**Biaxial strain in the (100) plane and the volume per atom of Si5Ge (C2/m)**

This section determines the biaxial strain in the (100) plane at which the volume per atom of Si5Ge (C2/m) reaches 20.735 Å³, within 0.050 Å³. The question is answered by calculations with Tersoff in LAMMPS. The set of permitted settings comprises 0, +1.2, +2.4 and +3.6 % and nothing beyond these.

The first run, at 0 %, gives 20.435 Å³.
The result so far is too low. The relation that stretching a crystal usually gives it more volume determines the side on which the search continues, and the calculation at +2.4 % yields 21.051 Å³.
A straight line fitted to the last two values meets the target at approximately +1.2 %. The run at +1.2 %, the setting closest to this estimate, returns 20.744 Å³.
The value falls within the accepted tolerance, which brings the search to an end after three runs.